Question: which of 16 films that contain boron reaches a net spin moment per atom of 0.823 μB, within 0.030 μB? Candidates are taken one by one and calculated with PBEsol in Quantum ESPRESSO 7.5.

Earlier calculations give the following values of density of states near the Fermi level for the candidates.

| candidate | crystal structure | film | DOS within 0.2 eV of the Fermi level (states/eV per atom) |
|---|---|---|---|
| Fe4B3(001) | C2/c | 11.1 Å | 0.652 |
| Fe2MoB4(001) | Immm | 18.8 Å | 0.513 |
| FeCoMoB4(001) | – | 12 Å, Fe at the surface | 0.351 |
| Fe3Ni5Pd2B10(010) | – | 7 Å, Pd at the surface | 0.444 |
| Ga2Fe5B3(001) | – | 7 Å, Ga at the surface | 0.708 |
| CrB2(11-20) | P6/mmm | 5.9 Å | 0.409 |
| Mn3BP2(100) | – | 8 Å, B at the surface | 0.722 |
| MnCoNi2B2(110) | Fmm2 | 7.2 Å | 0.740 |
| FeNiB(010) | Ima2 | 7.5 Å | 0.765 |
| Co3B2C(010) | – | 11 Å, C at the surface | 0.636 |
| Fe3Co2Ni5B10(010) | – | 7 Å, Co at the surface | 0.557 |
| MnAl2B6(10-11) | – | 12 Å, Mn at the surface | 0.290 |
| Fe5B3P2(001) | – | 7 Å, P at the surface | 0.627 |
| FeCoB(110) | Fmmm | 7.1 Å | 0.738 |
| Co3B(001) | Pnma | 8.7 Å | 1.065 |
| Mn2Fe3Ni5B10(010) | – | 7 Å, Mn at the surface | 0.545 |

Among films that contain boron, a higher density of states near the Fermi level has mostly gone with a larger net spin moment per atom in earlier results. The search uses this to pick candidates.

We start with Fe2MoB4(001). Its net spin moment per atom comes out as 0.280 μB. Since the value lies below the target, we take FeNiB(010), whose density of states near the Fermi level is higher at 0.765 states/eV per atom. Its result is 0.829 μB. That matches the target 0.823 μB within the tolerance, and the search ends after two runs.